Screening of crystals that contain nitrogen for a target mean nearest-neighbour distance

To identify a crystal with a mean nearest-neighbour distance of 1.820 Å (tolerance 0.020 Å) among 11 crystals that contain nitrogen, PET-MAD-S 1.6+D3(BJ) calculations were run in UPET for one candidate at a time. The following table gives the mean atomic mass of each candidate, which was available beforehand.

```
candidate,structure,mean atomic mass (u)
GaIn5N6,P31m,60.7
Ge3N4,P6_3/m,39.1
TiIN,Pmmn,62.9
Si3Ge3N8,P-6,29.6
MgSiN2,Pna2_1,20.1
NaLi2Sc3N3Cl3,Cm,26.7
AlBN2,R3m,16.5
Ge2SnN4,P2_1/m,45.7
Sc5GaN6,C2/m,31.5
Al2PN,P3m1,24.7
YGaN2,P3m1,46.7
```

Earlier results for crystals that contain nitrogen showed that those with a higher mean atomic mass mostly had a larger mean nearest-neighbour distance. This guided the choice of candidates. The initial candidate, Ge2SnN4, gave a mean nearest-neighbour distance of 1.859 Å. The result was too high, so a crystal with a lower mean atomic mass was chosen next: Sc5GaN6, with a mean atomic mass of 31.5 u. It gave 2.193 Å. The rule of thumb failed for Sc5GaN6, whose result lay further from the target. The mean atomic mass alone was therefore not decisive, and the search went on. Since the value exceeded the target, the next candidate had a lower mean atomic mass. This was AlBN2 (16.5 u), which gave 1.639 Å. From the last two results, a straight line indicated a mean atomic mass of about 21.4 u. Of the crystals not yet calculated, MgSiN2 (20.1 u) was closest and gave 1.817 Å. This value agreed with the target of 1.820 Å within the tolerance, and the crystal was taken as the one sought.